A target formation energy among crystals that contain hafnium

I look for a formation energy of -0.62 eV/atom, within 0.10 eV/atom, among 13 crystals that contain hafnium. The calculations are done with PBEsol in Quantum ESPRESSO 7.5, one crystal at a time. I start from the mean nearest-neighbour distance of the candidates, which is known from earlier calculations:

\begin{tabular}{lr}
\hline
candidate & mean nearest-neighbour distance (Å) \\
\hline
HfAlC2 (P4/mmm) & 2.22 \\
Hf4P4C (I4/mmm) & 2.43 \\
Zr3Hf (Cu3Au type) & 3.15 \\
Hf4BS2N (P-3m1) & 2.37 \\
Hf4Si2GeSnO16 (P-4m2) & 1.80 \\
ZrHf2TiN4 (P2/m) & 2.22 \\
SrHfSi3O9 (P-6c2) & 1.73 \\
HfWN2 (Cm) & 2.19 \\
Hf5NbN6 (C2/m) & 2.22 \\
HfTi2C2N (P-3m1) & 2.17 \\
Hf2GaRh (Pmmm) & 2.83 \\
ZrHfCN (P3m1) & 2.26 \\
HfNbAlC (P3m1) & 2.38 \\
\hline
\end{tabular}

I rely on a pattern seen earlier for crystals that contain hafnium: those with a larger mean nearest-neighbour distance mostly show a higher formation energy.

My first choice is ZrHfCN, with a result of -1.33 eV/atom.

The value falls short, so I look for a larger mean nearest-neighbour distance and pick Hf4P4C, at 2.43 Å. Its result is -0.49 eV/atom.

Drawing a straight line through the two latest points, I expect the target at a mean nearest-neighbour distance of about 2.40 Å. I take HfNbAlC, at 2.38 Å, the nearest one left, and obtain -0.67 eV/atom.

That is within the tolerance, so this is the crystal I was looking for.